The search is among 9 crystals that contain aluminium. The target is a mean nearest-neighbour distance of 1.7215 Å, within 0.0300 Å. Calculations are made singly, with PW91 in Quantum ESPRESSO 7.5. The candidates are listed below, with their known mean atomic mass.

| candidate | mean atomic mass (u) |
|---|---|
| AlBN2 (P-4m2) | 16.45 |
| SrAl2Si2 (P-3m1) | 39.55 |
| AlInAs2 (P-4m2) | 72.91 |
| Ti2AlC (P6_3/mmc) | 33.68 |
| AlRu (CsCl type) | 64.03 |
| YAlO3 (R-3c) | 32.78 |
| Al2SbP (P-4m2) | 51.67 |
| NbAl3 (I4/mmm) | 43.46 |
| ScAlN2 (R-3m) | 24.99 |

The choice is guided by earlier results for crystals that contain aluminium. In these, a higher mean atomic mass mostly went with a larger mean nearest-neighbour distance.

1. For NbAl3, taken first, a mean nearest-neighbour distance of 2.7222 Å is found.
2. The result is too high. A lower mean atomic mass is therefore sought. AlBN2 is chosen (16.45 u), and it gives 1.7029 Å.

With this crystal, the search is complete after two runs.